## Search among crystals that contain cadmium for a given effective electron mass

I am looking for a crystal among 10 crystals that contain cadmium whose effective electron mass is 0.20 mₑ, give or take 0.01 mₑ. Each candidate is calculated separately with PBE in GPAW with local orbitals. I did not relax the structures in this step. They had been relaxed with PBEsol beforehand. For each candidate, the band gap is known from earlier calculations:

| candidate | band gap (eV) |
|---|---|
| Mg3Zn2CdTe6 (P3m1) | 1.21 |
| ZnBeCdTe3 (Cc) | 1.64 |
| Mg3Zn2CdS6 (P3m1) | 1.99 |
| CaCdC2O6 (R-3) | 3.61 |
| Mg3Zn2CdSe6 (P3m1) | 1.31 |
| Mg2ZnCdS4 (Pm) | 2.11 |
| ZnCdTe2 (P3m1) | 0.84 |
| CaZnCd2F8 (Immm) | 3.47 |
| ZnBe2Cd3Te6 (P1) | 1.45 |
| Zn3Be2CdTe6 (P1) | 1.76 |

Earlier results for crystals that contain cadmium show that those with a larger band gap mostly have a larger effective electron mass. I used this to guide the choice.

For ZnCdTe2, the first candidate, I get 0.08 mₑ. Below the target, so next comes Mg3Zn2CdTe6, whose band gap is larger at 1.21 eV. It gives 0.12 mₑ. A straight line through the last two results puts the target at a band gap of about 1.95 eV. Of the remaining candidates, Mg3Zn2CdS6 comes nearest (1.99 eV), and it gives 0.20 mₑ. The result meets the target value 0.20 mₑ, so this is the crystal I was looking for.